Which of 11 crystals that contain phosphorus has a volume per atom of 24.2 Å³, within 0.5 Å³? We calculate the volume per atom for one candidate at a time, using GFN1-xTB in tblite 0.8.0.

The following table lists the mean atomic mass of the candidates, which is already known.

```
candidate,mean atomic mass (u)
AlGaIn3P5 (Cm),59.60
Al2GaInAsP3 (Pmm2),50.79
Ga3As2P (Cc),65.00
Al2GaP3 (Cmc2_1),36.10
Al3GaInAs3P2 (Cm),55.22
B4AsPN2 (P1),22.14
AlGa3In2As3P3 (Cm),65.29
Ga6SbAs4P (P3m1),72.56
Al6Ga2P7N (Cm),33.26
Al2Ga2AsP3 (Amm2),45.16
B2AsP (P-4m2),31.88
```

The choice was guided by earlier results for crystals that contain phosphorus. In that group, those with a higher mean atomic mass mostly have a larger volume per atom.

First we calculate Al2Ga2AsP3. It gives 22.0 Å³. The value is too low, so the next crystal needs a higher mean atomic mass. We try Al2GaInAsP3 (50.79 u) and get 22.7 Å³. Fitting a straight line to the last two results, we expect the target at a mean atomic mass of about 62.85 u. The best match left is Ga3As2P, with 65.00 u. This gives 23.5 Å³. The result is below the target. The next candidate should have a higher mean atomic mass. We choose AlGa3In2As3P3, at 65.29 u. It gives 23.5 Å³. That value is too low. We move to a higher mean atomic mass and take Ga6SbAs4P, whose mean atomic mass is 72.56 u. The result is 24.5 Å³. This is within the tolerance. So this crystal is the one, found after five runs.